How the thickness of a film with (0001) faces sets the minimum direct gap of SiO2 (P3_221)

Calculations with PBE+D3(BJ), run in GPAW 26.7.0, are used to find the thickness of a film with (0001) faces that brings the minimum direct gap of SiO2 (P3_221) to 3.903 eV, allowing 0.010 eV either way. The crystal structures had already been relaxed with PBEsol before these calculations were made. Any answer has to come from a short list, since runs are available at 5.5, 7.3, 9.1 and 10.9 Å and nowhere in between.

The first run, at 7.3 Å, gives 3.744 eV. That is too low, and a single run does not show which way to go, so a second is made at 10.9 Å. It gives 3.902 eV. The result is within the tolerance, so the search finishes after two runs.